Looking for the right density among crystals that contain chlorine

Which of 15 crystals that contain chlorine has a density of 3.020 g/cm³, within 0.100 g/cm³? We calculate the density with PBEsol in Quantum ESPRESSO 7.5, one candidate at a time.

We already know the mean atomic mass of all candidates. They are listed below.

```
candidate	structure	mean atomic mass (u)
CsRbSCl6	F-43m	51
CsPbCl3	Amm2	89
Cd2Ge2N3Cl3	R3	52
CsCl	CsCl type	84
NaCu3Ag2Cl6	P31m	54
Ba10Br4N5Cl	R-3m	90
K2CdCl2F2	I4/mmm	43
Na3Li3Br2Cl4	C2/m	33
Cs2ScAuCl6	P-3m1	72
Rb2PtCl6	Fm-3m	64
AgBiTeCl2	Cmcm	103
Cd2SbCl	R3m	96
Cs2NaLaBr4Cl2	I4/mmm	82
K2CuSbCl6	Fm-3m	48
CsRbSnCl6	F-43m	61
```

Earlier results for crystals that contain chlorine show that those with a higher mean atomic mass mostly have a higher density. We use this to guide the choice.

Our first run is for Rb2PtCl6, which gives 3.983 g/cm³. Too high. Next is K2CuSbCl6, whose mean atomic mass is lower, at 48 u. Its result is 3.040 g/cm³. This is within the tolerance, so this crystal is the one we were looking for.